# Which biaxial strain in the (10-10) plane gives ScInS2 (P6_3/mmc) the wanted band gap

Aim: find the biaxial strain in the (10-10) plane at which ScInS2 (P6_3/mmc) has a band gap of 0.29 eV, within 0.01 eV. Calculations with PBEsol in GPAW. The calculations can be done at -1, -0.5, 0, +0.5 and +1 % and at no other settings.

Starting at -0.5 %, the result is 0.23 eV. With the value too low and only one run so far, the next run is at -1 %. It gives 0.19 eV. Direction reversed: run at 0 %, giving 0.26 eV. A linear estimate gives about +0.43 %. Run at +0.5 %, nearest possible: 0.29 eV. That meets the target 0.29 eV within tolerance. Search stopped after four runs.

Below is a list of each run from first to last.

| strain (%) | band gap (eV) |
|---|---|
| -0.5 | 0.23 |
| -1 | 0.19 |
| 0 | 0.26 |
| 0.5 | 0.29 |